We search 15 point defects in crystals that contain yttrium for a maximum gap near the Fermi level of 2.28 eV within 0.10 eV, running r2SCAN in GPAW for one candidate after another.

Earlier calculations give the following values of change in volume per atom for the candidates.

```
candidate  crystal structure                      defect  change in volume (%)
YBi2ClO4              P4/mmm   I-doped, cell of 32 atoms                  3.13
YAl3O6                    R3                    16.7% Ge                  6.75
YScInN3                 C2/m                      25% Ge                 -0.60
Cs2NaYF6               Fm-3m                     16.7% S                 13.89
Y2O3                   P-3m1                     16.7% N                  1.61
LuYN2                  P-3m1                     16.7% S                  6.72
YScO3                    R3c                    16.7% Cl                 15.28
YHSe                   P-6m2  Bi-doped, cell of 24 atoms                  3.17
LaY2AlO6                  R3                     16.7% N                  1.72
NaLiY2S4                C2/m                      25% Hf                 -3.87
YSc2InN4                P2/m                       25% O                 -0.63
Y3Sc4N7                 C2/m                     14.3% O                 -0.92
KYS2                    R-3m                    12.5% As                  2.08
YPtSb           half-Heusler                    12.5% Ge                 -0.87
Y4MgZnS8               F-43m                     12.5% P                  0.89
```

For point defects in crystals that contain yttrium, earlier results link a larger change in volume per atom to a larger maximum gap near the Fermi level in most cases. This trend guides which candidate is tried next. The first candidate is I-doped YBi2ClO4, with a maximum gap near the Fermi level of 1.79 eV. Too low. The next candidate, LuYN2 with 16.7% S, has a larger change in volume per atom of 6.72 % and gives 0.57 eV. The result for LuYN2 with 16.7% S moved away from the target, against the rule of thumb, so the change in volume per atom is not all that counts. Since the value is too low, we choose Cs2NaYF6 with 16.7% S, whose change in volume per atom is larger at 13.89 %. The result is 4.30 eV. The result is above the target. We move to a smaller change in volume per atom and try YAl3O6 with 16.7% Ge (6.75 %), which gives 2.31 eV. This is the crystal the search was looking for.